**Crystals that contain lanthanum and their formation energies: finding the one we needed**

The search ran over 15 crystals that contain lanthanum, looking for a formation energy of -3.0228 eV/atom within 0.1000 eV/atom. Candidates were calculated one after another with PBE in CP2K. The table below gave the mean atomic mass of each candidate, known before the search started.

\begin{tabular}{lr}
\hline
candidate & mean atomic mass (u) \\
\hline
NaLaZr2O6 (Pmm2) & 44 \\
LaZn2 (cubic Laves) & 90 \\
LaPd2 (P6/mmm) & 117 \\
K2LaYTe4 (C2/m) & 102 \\
La2PtSnO6 (R-3) & 69 \\
LaLu2AlO6 (P3m1) & 61 \\
LaGaSe3 (R3c) & 89 \\
LaTiAl2O6 (P-3m1) & 34 \\
LaNi2As2 (I4/mmm) & 81 \\
La2AlGaO6 (R-3) & 47 \\
LaHg (CsCl type) & 170 \\
NaLaHf2O6 (P4/mmm) & 61 \\
LaPd3 (Cu3Au type) & 115 \\
NaLaHfTiO6 (F-43m) & 48 \\
CsLaZnTe3 (Cmcm) & 120 \\
\hline
\end{tabular}

The choice was guided by earlier results for crystals that contain lanthanum, where those with a higher mean atomic mass mostly also had a higher formation energy.

We picked K2LaYTe4 to start with, and it came out at -1.4726 eV/atom.

That was too high, so the next crystal had a lower mean atomic mass. It was NaLaHfTiO6, with 48 u, and it gave -3.1001 eV/atom.

That matched the target of -3.0228 eV/atom, and the search ended after two runs.